Task: set the shear strain ε_xz so that the energy above the undeformed crystal of CdS (wurtzite) is 1.3 meV/atom, within 0.1 meV/atom. Method: PBEsol. Program: the unnamed code. The choice of setting is limited to +0.33, +0.67, +1, +1.33, +1.67 and +2 %.

At +1 %, the first run gives 0.5 meV/atom.

The value is too low. We know that the energy rises as the crystal is deformed further. So we move to +1.67 %. The result is 1.3 meV/atom. The target 1.3 meV/atom is met within the tolerance. The search ends here.